The aim is to find the biaxial strain in the (001) plane that gives ZrHfTa2NbC5 (Imm2) a strain normal to the plane of -1.03 %, within 0.20 %. This is worked out with a series of calculations using PET-OMAD-S in UPET. Only -3, -1.5, +1.5 and +3 % are available as settings for the runs.

We start at -1.5 % and get 1.03 %.

Physics gives a clear hint here, since a crystal that is stretched in a plane usually gets thinner across it. As the value so far is too high, the next step is +1.5 %, which yields -0.98 %.

That is within the tolerance, so the search ends here after two runs.